### Determination of the biaxial strain in the (0001) plane that yields a prescribed maximum atomic spin moment in MgMn4S6 (R-3)

Calculations with PBE in VASP are used to find the biaxial strain in the (0001) plane for which MgMn4S6 (R-3) attains a maximum atomic spin moment of 3.02 μB, to within 0.02 μB. The calculations were carried out on structures that had already been relaxed with PBEsol. The settings considered here are restricted to -3.6, -2.4, -1.2 and 0 %.

The first run, at -3.6 %, yields 2.84 μB.

The first calculation used the setting at one end of the range and gave a value below the target. The search was accordingly restricted to the remaining side, where -2.4 % yielded 3.02 μB. This lies within the tolerance, and the search was concluded after two runs.